The pressure at which the mean nearest-neighbour distance of Co4Si3Ge (R3) comes to 2.321 Å, within 0.001 Å, is sought. Calculations were performed with PBE in VASP 6.6.1. No settings other than 0, 1.5, 3 and 4.5 GPa were considered in the calculations.

First, a run at 0 GPa is performed, giving 2.332 Å. The next run used 3 GPa, which gave 2.325 Å. This setting was chosen on the side indicated by physics, since pressure usually brings the atoms closer together and the preceding value was too high. The last two runs, joined by a straight line, place the target at about 4.7 GPa. At 4.5 GPa, the nearest setting available, 2.321 Å is obtained. This value lies within the tolerance, so the search was concluded after three runs.